At which biaxial strain in the (001) plane does the mean nearest-neighbour distance of GaAgSeS (I2_12_12_1) reach 2.380 Å, within 0.001 Å? Calculations with PBEsol in GPAW 26.7.0 are used to find out. Calculations are available only at -3, -2, -1 and 0 %.

Run one is made at -3 % and gives 2.376 Å.
The value so far is too low. Since stretching a crystal usually moves its atoms apart, the next setting is -1 %. It gives 2.385 Å.
A straight line through the last two runs reaches the target at about -2.1 %. The nearest available setting is -2 %, which gives 2.380 Å.
The target is reached at -2 %, which gives 2.380 Å.